## Na2CaSnO4 (C2/m): the biaxial strain in the (010) plane that gives a wanted strain normal to the plane

We searched for the biaxial strain in the (010) plane that brings the strain normal to the plane of Na2CaSnO4 (C2/m) to -0.56 % within 0.06 %, using PBEsol in VASP. We can run at -1.6, -0.8, +0.8 and +1.6 % and at no other setting.

At +0.8 %, the starting value is -0.31 %. Because a crystal that is stretched in a plane usually gets thinner across it, a result that is too high points to +1.6 %. That run gives -0.59 %.

That is within tolerance, so no further run is needed. The search took two runs. Interpolation between the runs gives about +1.514 % for exactly -0.56 %.